Among 8 crystals that contain fluorine, we look for one whose effective electron mass comes to 4.494 mₑ, allowing 0.090 mₑ either way. We calculate the effective electron mass with rev-vdW-DF2 in VASP 6.6.1, one crystal at a time. The following table gives one value per candidate: its band gap, as found in earlier calculations.

| candidate | structure | band gap (eV) |
|---|---|---|
| TiSb2O6F2 | P-3m1 | 1.411 |
| ScInH2F2 | R3m | 0.766 |
| BrF3 | Cmc2_1 | 1.998 |
| SbF5 | P6_3/mmc | 3.862 |
| AuBiF4 | Cmmm | 0.366 |
| Ge2NF | Pmn2_1 | 0.682 |
| ScNbF8 | Amm2 | 4.104 |
| MoH3F3 | R3m | 2.328 |

Earlier results for crystals that contain fluorine show that those with a larger band gap mostly have a larger effective electron mass as well. We can use this to guide our choice among the candidates.

First we take SbF5, for which the effective electron mass is 0.789 mₑ.

Since the value is too low, a crystal with a larger band gap is chosen next. This is ScNbF8, with 4.104 eV, and it gives 4.524 mₑ.

This falls within the tolerance, so the search is complete after two runs, and this crystal is our answer.